From a set of 10 crystals that contain tellurium, a crystal with a transverse speed of sound of 2.3 km/s, within 0.1 km/s, is to be found. For this, PET-OMat-S calculations in UPET 0.3.1 are carried out on one candidate after another.

The following table gives, for each candidate, the volume per atom taken from earlier calculations.

```
candidate,volume per atom (Å³)
Li4Al2Ga2Te5Se3 (P1),27.9
Zn7CdTe4Se2S2 (Pm),26.4
ZnBeCd3Te4Se (C222),30.6
Ge2Sn2TeSe3 (Cm),28.0
VCr3Te6 (R-3),24.8
Mn2TeSe (P3m1),29.0
MnZn3Te3Se (Amm2),28.5
FeNiTe2 (P-3m1),17.8
Hg5TeSeS3 (R3m),29.6
MgZn4Te2Se3 (R3m),26.7
```

Earlier results show a trend for crystals that contain tellurium: those with a larger volume per atom mostly have a lower transverse speed of sound. Candidates are chosen with this in mind.

The first crystal taken up is Mn2TeSe, and its transverse speed of sound is found to be 1.6 km/s. As the value is too low, a candidate with a smaller volume per atom is selected, namely FeNiTe2, with 17.8 Å³. Its result is 2.3 km/s. With this result inside the tolerance, the search identifies this crystal as the one sought.